We seek a crystal among 9 crystals that contain zinc with a Young's modulus of 60.6 GPa, within 3.0 GPa. The Young's modulus is computed for one candidate at a time. The calculations use PBE in VASP.

The formation energies below are taken from earlier calculations, one per candidate.

| candidate | formation energy (eV/atom) |
|---|---|
| ZnCuO2 (P-4m2) | -0.881 |
| Zn4BeSe5 (I-4m2) | -0.704 |
| MgZn3O4 (P-43m) | -1.739 |
| ZnPbCl6 (R-3) | -0.745 |
| Zn3CdSe4 (P-43m) | -0.673 |
| Zn2Hg3Te4Se (Cm) | -0.289 |
| MgZnGe2O6 (R3) | -1.845 |
| ZnCd2HgTe4 (P3m1) | -0.363 |
| ZnCdTe2 (P3m1) | -0.436 |

For crystals that contain zinc, formation energies and Young's moduli mostly move in opposite directions in earlier results. So a higher formation energy points to a lower Young's modulus. The choice follows this rule.

First candidate: Zn4BeSe5, with a Young's modulus of 78.3 GPa.

The value is too high. We choose ZnCd2HgTe4, whose formation energy is higher, at -0.363 eV/atom. It returns 37.4 GPa.

Draw a straight line through the last two points. It meets the target near a formation energy of -0.556 eV/atom. Zn3CdSe4 is closest, at -0.673 eV/atom, and yields 58.7 GPa.

Zn3CdSe4 meets the target with 58.7 GPa. The search took three runs.